Finding the biaxial strain in the (001) plane that gives Si3Sn (P-4m2) the volume per atom we want

We want the biaxial strain in the (001) plane at which the volume per atom of Si3Sn (P-4m2) reaches 24.44 Å³, within 0.02 Å³, and we find it with GFN1-xTB calculations in tblite 0.8.0. The runs are limited to -0.75, 0, +0.75 and +1.5 %, and nothing in between.

We start at 0 % and get 24.12 Å³.

Right now we are too low. Here the physics helps: stretching a crystal usually gives it more volume. That points us to +1.5 %, which gives 24.43 Å³. That falls inside the tolerance around the target, and we are done after two runs.